Question: which of 10 crystals that contain barium has a density of states near the Fermi level of 0.52 states/eV per atom, within 0.02 states/eV per atom? The density of states near the Fermi level is calculated for one candidate at a time, with revPBE in GPAW 26.7.0. Relaxation of the structures was done separately, with PBE, before the runs listed here.

Listed below is the mean atomic mass of every candidate, known in advance.

| candidate | structure | mean atomic mass (u) |
|---|---|---|
| BaCaCd2O4 | P4/mmm | 58.3 |
| Ba2ZrFeO6 | Fm-3m | 51.8 |
| Ba2TaRuO6 | P4/mmm | 65.3 |
| BaZrAl4Au4 | P4mm | 112.4 |
| BaFe2AsP | I4mm | 71.0 |
| Ba2TaFeO6 | P4/mmm | 60.7 |
| Ba2TiTaO6 | P4/mmm | 59.9 |
| Ba2TaMnO6 | P4/mmm | 60.7 |
| BaZnCd2O4 | P4/mmm | 61.4 |
| BaZnPdAs2 | C2/m | 91.8 |

Earlier results for crystals that contain barium show that those with a higher mean atomic mass mostly have a higher density of states near the Fermi level. This guides the choice. Run 1 is Ba2TaMnO6. Result: 0.07 states/eV per atom. The result lies below the target. The next candidate therefore has a higher mean atomic mass: BaZrAl4Au4, at 112.4 u, which gives 0.51 states/eV per atom. It meets the target of 0.52 states/eV per atom. This is the crystal sought.